Task: among 10 crystals of three elements, find one with a bulk modulus of 44.31 GPa, within 6.00 GPa. I compute one candidate at a time, using PBEsol in Quantum ESPRESSO 7.5. I start from the mean nearest-neighbour distances calculated earlier for each candidate.

| candidate | structure | mean nearest-neighbour distance (Å) |
|---|---|---|
| LiInSe | P4/mmm | 2.636 |
| Ga4SbN3 | P-43m | 2.103 |
| InAuS2 | R-3m | 2.355 |
| Y3TiN4 | Pm-3m | 2.355 |
| GaInN2 | I-42d | 2.005 |
| Li4I3Cl | Pm-3m | 2.875 |
| BaCa2Sb2 | P-3m1 | 3.208 |
| Li2TiAl | Heusler | 2.658 |
| Al3SbAs2 | Imm2 | 2.490 |
| ZrW3N4 | Pm-3m | 2.182 |

My choice follows earlier results for crystals of three elements, in which the bulk modulus is mostly lower where the mean nearest-neighbour distance is larger. I begin with GaInN2 and get a bulk modulus of 160.63 GPa. That is above the target. Next is InAuS2, with a larger mean nearest-neighbour distance of 2.355 Å. Result: 66.57 GPa. A linear estimate gives a mean nearest-neighbour distance of about 2.438 Å. Among the remaining candidates, Al3SbAs2 is closest with 2.490 Å. It gives 65.10 GPa. The result is above the target, so the next pick has a larger mean nearest-neighbour distance. That is LiInSe, with 2.636 Å, and it gives 29.34 GPa. I found no match. From the results so far and the rule behind the search, the crystal I want should have a mean nearest-neighbour distance between 2.490 Å and 2.636 Å, but none of the untried candidates falls in that range. The closest was LiInSe, at 29.34 GPa.